The question is at which pressure the minimum optical phonon frequency of BaIBr (half-Heusler) reaches 93.87 cm⁻¹, within 2.00 cm⁻¹. Calculations with r2SCAN in VASP answer it. The available runs are limited to 0, 2, 4 and 8 GPa.

Starting at 4 GPa, the value is 105.52 cm⁻¹. The value is too high. The direction is not yet known. A second run at 0 GPa gives 78.58 cm⁻¹. A straight line through the last two points crosses the target at about 2.3 GPa. The run at 2 GPa, the nearest setting, gives 93.40 cm⁻¹. The result is close enough to the target. The search took three runs.

For reference, the runs are listed below in the order in which they were made.

```
pressure (GPa)	min. optical phonon at Γ (cm⁻¹)
4	105.52
0	78.58
2	93.40
```